The aim is to find which of 16 crystals that contain indium has a band gap of 1.24 eV within 0.10 eV. Calculations with PBE in CP2K 2026.2 treat the candidates one after the other. We list the known mean atomic mass of the candidates below.

| candidate | structure | mean atomic mass (u) |
|---|---|---|
| In2Bi | P6/mmm | 146.21 |
| InCuPCl | P-6m2 | 61.20 |
| Ga2In4Sb3P3 | P3m1 | 88.08 |
| InBSbP | P3m1 | 69.59 |
| Al2GaIn2SbAs4 | Cm | 77.48 |
| ScInO3 | R32 | 41.55 |
| AlGaIn2N4 | I-42m | 47.80 |
| GaInSbN | P222_1 | 80.08 |
| AlInSi2O7 | C2/m | 28.18 |
| In4SbAs3 | P-43m | 100.73 |
| Sc2GaInN4 | P3m1 | 41.31 |
| InOF | Fddd | 49.94 |
| YIn3 | Cu3Au type | 108.34 |
| Ga3In2As2P3 | Cm | 68.16 |
| AlIn2P3 | P3m1 | 58.26 |
| Sc3GaIn2N6 | Cm | 43.19 |

The choice of candidates follows a trend seen in earlier results for crystals that contain indium. In these, a higher mean atomic mass usually comes with a smaller band gap.

The first candidate is AlInSi2O7, whose band gap comes out at 2.62 eV.

To bring the value down, we move to Al2GaIn2SbAs4, which has a higher mean atomic mass (77.48 u). Its result is 0.15 eV.

A straight line through the last two results puts the target at a mean atomic mass of about 55.72 u. Of the remaining candidates, AlIn2P3 comes closest (58.26 u) and gives 0.99 eV.

A linear estimate from the last two results places the target near a mean atomic mass of 52.54 u. The nearest remaining candidate, InOF with 49.94 u, yields 1.26 eV.

This crystal is therefore the one we look for, and the search ends.